### Ti2AlC (P6_3/mmc): setting the c-axis phonon-limited resistivity at 300 K by changing the biaxial strain in the (0001) plane

For Ti2AlC (P6_3/mmc), the biaxial strain in the (0001) plane is changed until the c-axis phonon-limited resistivity at 300 K is 35.61 μΩ cm, within 0.10 μΩ cm. All runs are done with PBEsol in the unnamed code. Only the values -2, -1, 0, +1 and +2 % can be sampled in the calculations.

We start at 0 %. The result is 33.36 μΩ cm. The value is too low. A second run, at -1 %, is needed to see which way to go. It gives 33.35 μΩ cm. The step was in the wrong direction. Going the other way, to +1 %, gives 33.69 μΩ cm. The value moved toward the target but did not reach it. The next run goes further, to +2 %. It gives 35.68 μΩ cm. This value is close enough to the target. The search is complete after four runs.

The runs are collected in the table that follows, in the order they were carried out.

```
strain (%)  c-axis phonon-limited resistivity at 300 K (μΩ cm)
0                                                        33.36
-1                                                       33.35
1                                                        33.69
2                                                        35.68
```